**On the strain along [100] under uniaxial stress required for a given density of Ba2TiPbO6 (Pmm2)**

This section seeks the strain along [100] under uniaxial stress that brings the density of Ba2TiPbO6 (Pmm2) to 7.249 g/cm³ within 0.004 g/cm³, using a series of r2SCAN calculations in VASP. The set of settings at which calculations were possible is limited to -3.6, -2.4, -1.2 and 0 %.

Calculated at 0 %, the value is 7.175 g/cm³.

At this stage the result is too low. It is known that stretching a crystal usually lowers its density, and the search therefore moves to -1.2 %. This setting gives 7.214 g/cm³.

A straight line through the preceding two runs meets the target at approximately -2.3 %. Since -2.4 % is the nearest setting available, the calculation is made there, giving 7.251 g/cm³.

The result is therefore within the tolerance, and the search concludes.